### Search among sheets that contain tellurium for a specified value of the interlayer binding energy

Calculations with rVV10 in the unnamed code are used to find, among 8 sheets that contain tellurium, a crystal whose interlayer binding energy equals 0.4020 J/m² to within 0.0050 J/m². Only one candidate is calculated at a time. The candidates are listed below together with their layer spacing, taken from earlier calculations.

```
candidate                      form  layer spacing (Å)
WTeSe        turned 180°, Se over W               6.87
BiSbTeSe2      parallel, Se over Te               9.83
As2Te2S        parallel, Te over As               9.86
SnBiSbTe4   turned 180°, Te over Bi              14.29
SnSb2Te4       parallel, Te over Sb              14.38
GeBi2Te3Se     parallel, Se over Te              15.04
GePbTeSe2   turned 180°, Se over Te              10.22
GaGeSbTe4      parallel, Te over Te              14.76
```

The choice of the next candidate was guided by earlier results for sheets that contain tellurium, according to which the interlayer binding energy mostly falls as the layer spacing rises. The calculation for WTeSe, chosen as the first candidate, gives 0.4497 J/m². Since the value is too high, the search moves to a larger layer spacing. For BiSbTeSe2, with 9.83 Å, 0.4224 J/m² is obtained. This result is too high, so a crystal with a larger layer spacing is taken next: GePbTeSe2, with a layer spacing of 10.22 Å. It gives 0.4720 J/m². For GePbTeSe2, the deviation from the target increased rather than decreased, indicating that the layer spacing does not fully account for the result. The search proceeds nonetheless. A crystal with a larger layer spacing is required because the result lies above the target. SnBiSbTe4, with a layer spacing of 14.29 Å, is calculated next and gives 0.3995 J/m². This is within the tolerance of the target, 0.4020 J/m², and this crystal is therefore identified as the one sought. The search ended after four runs.